Using PBEsol as run in VASP, calculations are performed for Li2SiO3 (Cmc2_1) at several values of the biaxial strain in the (001) plane until its effective hole mass lies within 0.030 mₑ of 2.490 mₑ. For this question, the available settings are -3.6, -2.4, -1.2 and 0 %. Runs at any setting in between cannot be made.

The search begins at 0 %, where the result is 2.357 mₑ. The search began at one of the two extreme settings, and the value obtained there was too low. This leaves only the settings on a single side as options, and -1.2 % was run next. It gave 2.497 mₑ. This is within the tolerance, and the search ends here after two runs.